The target is a bulk modulus of 32 GPa, with a tolerance of 7 GPa. We compute candidates from 11 crystals with the fcc structure one after the other, using PET-OMat-S in UPET.

The following table gives the mean nearest-neighbour distance of the candidates, as obtained in earlier calculations.

\begin{tabular}{lr}
\hline
candidate & mean nearest-neighbour distance (Å) \\
\hline
Re & 2.77 \\
Ti & 2.90 \\
Cu & 2.55 \\
Sr & 4.27 \\
Ag & 2.93 \\
Bi & 3.53 \\
Pd & 2.79 \\
Ge & 3.01 \\
Ni & 2.48 \\
Mg & 3.19 \\
Er & 3.50 \\
\hline
\end{tabular}

Among crystals with the fcc structure, a larger mean nearest-neighbour distance has mostly gone together with a lower bulk modulus in earlier results, and the search makes use of this.

The search opens with Re. Its bulk modulus is 334 GPa. Too high. Next comes Sr, with a larger mean nearest-neighbour distance of 4.27 Å. We obtain 12 GPa. This is too low, so we take a crystal with a smaller mean nearest-neighbour distance next: Er, whose mean nearest-neighbour distance is 3.50 Å. It gives 38 GPa. The result lies within the tolerance. We take this crystal as the answer and end the search.